Using SevenNet-0 in SevenNet 0.13.0, I calculate the longitudinal speed of sound of 9 crystals of two elements one at a time until one gives 2.6 km/s within 0.1 km/s. The mean nearest-neighbour distance of each candidate is known from earlier calculations and is listed below.

| candidate | structure | mean nearest-neighbour distance (Å) |
|---|---|---|
| ZnSe | wurtzite | 2.49 |
| TiPt3 | Cu3Au type | 2.80 |
| NbZn3 | Cu3Au type | 2.79 |
| In2Cd | antifluorite | 3.03 |
| InN | zinc blende | 2.19 |
| Fe3Ni4 | C2/m | 2.41 |
| V3Ni | Pm-3n | 2.41 |
| In4Pt | Im-3m | 2.75 |
| NiAg3 | Cu3Au type | 2.84 |

For crystals of two elements, a larger mean nearest-neighbour distance has mostly gone with a lower longitudinal speed of sound in earlier results, and this guided my choice.

I start with V3Ni, whose longitudinal speed of sound comes out at 5.6 km/s.

To bring the value down, I pick In2Cd, with a larger mean nearest-neighbour distance (3.03 Å), and get 2.6 km/s.

It matches the target of 2.6 km/s, so the search ends with this crystal.